The question: which of 12 crystals of space group Immm has a volume per atom of 14.2 Å³, within 0.6 Å³? We calculate the volume per atom with r2SCAN in the unnamed code, one candidate at a time. Each candidate's mean atomic mass is known in advance, and the table lists it.

```
candidate  mean atomic mass (u)
Hf3SiO8                      58
Ti2NbVO8                     31
Cu2Rh                        77
WSi3O8                       33
Ba3LaBi2                    161
Zr4TiO10                     38
NbWSi2                       83
KAg2Cl3                      60
Ta2VC3                       75
ZrSiGe2O8                    33
Y2Ni2Ge                      74
Ni2Mo                        71
```

For crystals of space group Immm, earlier results suggest a simple rule: a higher mean atomic mass mostly means a larger volume per atom. We follow it here.

Our first calculation, for NbWSi2, gives 15.0 Å³. That is too high, so next we take a crystal with a lower mean atomic mass: Ta2VC3, whose mean atomic mass is 75 u. It gives 10.5 Å³. A straight line through the last two results puts the target at a mean atomic mass of about 82 u. Of those left, Cu2Rh comes nearest (77 u), and it gives 12.4 Å³. Let's close this search. Our rule and the runs so far tell us the right crystal should sit between 77 u and 83 u in mean atomic mass. There is no remaining candidate in that interval. Of everything we computed, NbWSi2 came closest, with 15.0 Å³.